**Matching a target effective electron mass within a set of crystals of space group I-4**

Target: an effective electron mass of 0.31 mₑ, within 0.05 mₑ, among 16 crystals of space group I-4. Each candidate is calculated in turn with r2SCAN in GPAW 26.7.0.

Earlier calculations give the following values of band gap for the candidates.

| candidate | band gap (eV) |
|---|---|
| Sr2WTeO8 | 3.79 |
| WPb2TeO8 | 2.94 |
| ZnCuAgGeS4 | 0.71 |
| Al2HgS4 | 2.54 |
| InAg2BSe4 | 0.92 |
| NaScW2O8 | 3.66 |
| BAsO4 | 5.38 |
| InPS4 | 2.86 |
| Li2AlInTe4 | 2.18 |
| ZnAlCdAgS4 | 2.07 |
| Be4HgTe5 | 2.17 |
| CaAl2S4 | 4.58 |
| GeSnO4 | 3.52 |
| Al4InSb4P | 1.51 |
| TiAlAgTe4 | 0.87 |
| BaSrCaWO6 | 3.50 |

Previous results for crystals of space group I-4 indicate that a larger band gap mostly comes with a larger effective electron mass. Candidates were chosen with this in mind.

GeSnO4 is calculated first. Its effective electron mass comes out as 0.49 mₑ.

Too high. Next comes WPb2TeO8, whose band gap is smaller (2.94 eV). Result: 1.35 mₑ.

Contrary to the rule of thumb, the value for WPb2TeO8 lies further from the target. Evidently more than the band gap matters. The search proceeds. Since the last value exceeds the target, a candidate with a smaller band gap is chosen. ZnCuAgGeS4 (0.71 eV) gives 0.16 mₑ.

From a straight line through the two latest results, a band gap of about 0.99 eV is expected to meet the target. InAg2BSe4, with 0.92 eV, is nearest among the remaining ones. Result: 0.11 mₑ.

For InAg2BSe4, the result went the wrong way, contrary to expectation from the band gap. Other factors evidently play a part. The search is continued. To bring the result up, Al4InSb4P is calculated next, with a larger band gap of 1.51 eV. It gives 0.31 mₑ.

With this, a crystal matching the target of 0.31 mₑ is identified. The search ends here.